Among 14 crystals of space group Cm, we searched for one with a maximum zone-centre phonon frequency without LO shift of 564 cm⁻¹, within 10 cm⁻¹, calculating one candidate at a time with SevenNet 0.13.0 at the SevenNet-0 level.

The bulk modulus of each candidate is known from earlier calculations and is listed in the following table.

```
candidate   bulk modulus (GPa)
Zn2CuO3                 128.34
CuAgSi4Sb6               52.49
AlGaInSb3                40.81
Mg3HgS4                  52.39
Hf2Ti3TaN6              290.12
Al3Ga2P4N                89.16
Hf2Ti3NbN6              276.77
MoAsP                   141.07
Ge3SnPb3C                45.48
ZrSiC2                  172.11
Fe2CoNi                 110.35
TaW2CN2                 330.58
AlIn2As3                 49.10
AlGaIn2Se6               43.17
```

Earlier results for crystals of space group Cm show that those with a higher bulk modulus mostly have a higher maximum zone-centre phonon frequency without LO shift. This guides the choice among the candidates.

1. The first candidate is Ge3SnPb3C, with a calculated maximum zone-centre phonon frequency without LO shift of 454 cm⁻¹.
2. With the result below the target, we turned to Fe2CoNi, whose bulk modulus of 110.35 GPa is higher, and found 277 cm⁻¹.
3. This result for Fe2CoNi goes against the rule of thumb, moving away from the target, and so the bulk modulus cannot be all that matters. Being too low, this led us to a candidate with a higher bulk modulus, namely Hf2Ti3TaN6 (290.12 GPa), for which the calculation gives 567 cm⁻¹.

The search therefore ends with this crystal, which is the one that was sought.